# SiSn7 (Cm): setting the in-plane stress by biaxial strain in the (001) plane

The question is which biaxial strain in the (001) plane brings the in-plane stress of SiSn7 (Cm) to 0.832 GPa, within 0.100 GPa. Calculations with PBEsol in VASP 6.6.1 answer it. Runs are possible only at -1.5, -0.75, +0.75 and +1.5 %.

The first run, at +1.5 %, gives 1.161 GPa. So far the result is too high. Since more stretching needs more tensile stress, the next setting is +0.75 %. It gave 0.598 GPa. The search finds no suitable setting. +0.75 % and +1.5 % are adjacent, and 0.832 GPa lies between their results. Both miss the tolerance. The best of the two is +0.75 %, at 0.598 GPa. A linear estimate places the target at about +1.06 %.